**Searching among films with (110) faces for a target electron affinity**

Which of 14 films with (110) faces has an electron affinity of 3.97 eV, within 0.10 eV? To answer this, the electron affinity was calculated one candidate at a time using PBE in VASP. Earlier calculations provide the band gap of all the candidates, and these values are collected in the following table.

\begin{tabular}{lrrr}
\hline
candidate & crystal structure & film & band gap (eV) \\
\hline
Na2S(110) & antifluorite & 11.6 Å & 2.1 \\
YNbO4(110) & C2/c & 9.6 Å & 3.5 \\
GaCuTe2(110) & I-42d & 8.6 Å & 0.9 \\
LaOF(110) & half-Heusler & 4.1 Å & 4.0 \\
Pb6SeS5(110) & P2/m & 11.1 Å & 0.9 \\
KCl(110) & – & 9 Å, K at the surface & 4.3 \\
GaCuSe2(110) & I-42d & 10.0 Å & 0.9 \\
Li3As(110) & Fm-3m & 15.2 Å & 1.1 \\
Na2Se(110) & – & 10 Å, Na at the surface & 2.0 \\
GeSe2(110) & I-42d & 12.8 Å & 1.5 \\
NbCrO4(110) & I4\_1md & 4.7 Å & 0.8 \\
BaTe(110) & rock salt & 7.5 Å & 0.9 \\
In2Ge2O7(110) & C2/m & 5.3 Å & 1.6 \\
SiGe(110) & zinc blende & 7.9 Å, H-capped & 1.3 \\
\hline
\end{tabular}

Among films with (110) faces, previous results suggest that when the band gap is larger, the electron affinity is mostly smaller, so this relation was used to select candidates.

1. Starting with Na2S(110), the electron affinity comes out as 2.38 eV.
2. Because the last result is too low, NbCrO4(110) was taken next, as its band gap of 0.8 eV is smaller, and the calculation gives 5.04 eV.
3. According to a straight line through the last two results, a band gap of about 1.3 eV should meet the target. The closest of the remaining crystals is SiGe(110), with 1.3 eV, which gives 3.35 eV.
4. Drawing a straight line through the last two results, the target would be reached at a band gap of about 1.1 eV, so the nearest remaining candidate, Li3As(110) (1.1 eV), was calculated next and gives 2.82 eV.
5. Contrary to the rule of thumb, the result for Li3As(110) went away from the target, showing that the band gap is not all that counts, and so the search carries on. Since the result is too low, I chose a crystal with a smaller band gap next, namely Pb6SeS5(110) (0.9 eV), and it gives 4.00 eV.

As this falls within the allowed deviation from 3.97 eV, this crystal is the one that was sought, and the search stopped here.